Goal: the pressure where AlN (rock salt)'s band gap comes to 4.81 eV, within 0.02 eV. Calculations are done with PBEsol in the unnamed plane-wave code. The choice of setting is limited to -2, -1, 0, 0.3, 0.7, 1.5, 3, 5, 7.5 and 10 GPa.

At 0 GPa, the first run gives 4.55 eV. This is below the target. With only one run, the direction is unclear. So we also run at -2 GPa. The result is 4.47 eV. Draw a straight line through the last two results. It meets the target near 6.50 GPa. So the next run is at 7.5 GPa, which gives 4.81 eV. This is within the tolerance of the target value. We stop here after three runs.